Here is how I searched 9 films that contain titanium for an electron affinity of 6.652 eV, to within 0.100 eV. Each candidate was calculated separately with LDA in Quantum ESPRESSO.

The table below lists the mean nearest-neighbour distance of each candidate, which I took from earlier calculations.

| candidate | crystal structure | film | mean nearest-neighbour distance (Å) |
|---|---|---|---|
| TiSiO4(010) | Cmmm | 6.2 Å | 1.7693 |
| TiO2(100) | C2/m | 5.8 Å | 1.8250 |
| SrTiO3(100) | I4/mcm | 5.4 Å | 1.9375 |
| TiClF(11-20) | P6_3/mmc | 8.1 Å | 2.1299 |
| Sr2HfTiO6(100) | I4/m | 5.5 Å | 1.9889 |
| ZrTiO4(010) | Pc | 4.9 Å | 1.8858 |
| Ti3S2O4(001) | – | 9 Å, S at the surface | 1.9115 |
| HfTiO4(100) | P-42_1m | 9.3 Å | 1.8719 |
| Hf3Ti2O10(100) | – | 9 Å, Ti at the surface | 1.9639 |

Earlier results for films that contain titanium show that those with a larger mean nearest-neighbour distance mostly have a smaller electron affinity, so I used that to guide my choice. The first candidate was TiClF(11-20). Its electron affinity is 4.272 eV. Too low. Next I took Hf3Ti2O10(100), whose mean nearest-neighbour distance is smaller (1.9639 Å), and got 4.580 eV. That was too low. I tried TiO2(100) next, with a mean nearest-neighbour distance of 1.8250 Å, which is smaller, and found 4.926 eV. As the last result was too low, the search moved to a smaller mean nearest-neighbour distance and took TiSiO4(010) (1.7693 Å), giving 6.626 eV. That makes this the crystal I was after, matching 6.652 eV closely enough.